The question here is at which pressure the lattice parameter c of H7C11N (P2_1/c) reaches 14.889 Å, within 0.030 Å. We answer it with r2SCAN+D3(BJ) calculations in the unnamed plane-wave code. Runs can be done at 0, 1, 2 and 4 GPa, but not at any setting in between or beyond.

A first calculation at 0 GPa yields 15.142 Å.

The current result is too high. Given that pressure usually shortens the lattice parameters, the setting 2 GPa is the sensible next step, and it yields 14.712 Å.

A straight line through the last two runs reaches the target at about 1.2 GPa. The nearest available setting is 1 GPa, which gives 14.890 Å.

That meets the target of 14.889 Å. The search is complete after three runs.

All runs from this study are collected in the following table, from first to last.

| pressure (GPa) | c (Å) |
|---|---|
| 0 | 15.142 |
| 2 | 14.712 |
| 1 | 14.890 |